We look for the pressure at which Ga5InAs3P3 (P3m1) has a lattice parameter c of 19.7693 Å, within 0.0200 Å. The runs use PBE in VASP. Calculations exist for 0, 1.5, 3 and 4.5 GPa and for no other settings.

We start at 4.5 GPa. The result is 19.3817 Å.

The current value is too low, and pressure usually shortens the lattice parameters. We therefore try 1.5 GPa and get 19.6221 Å.

A linear estimate from the last two runs points to about -0.3 GPa. We run the nearest setting, 0 GPa, and get 19.7611 Å.

That is close enough to 19.7693 Å. The search stops after three runs.

All runs described above are listed here in order.

| pressure (GPa) | c (Å) |
|---|---|
| 4.5 | 19.3817 |
| 1.5 | 19.6221 |
| 0 | 19.7611 |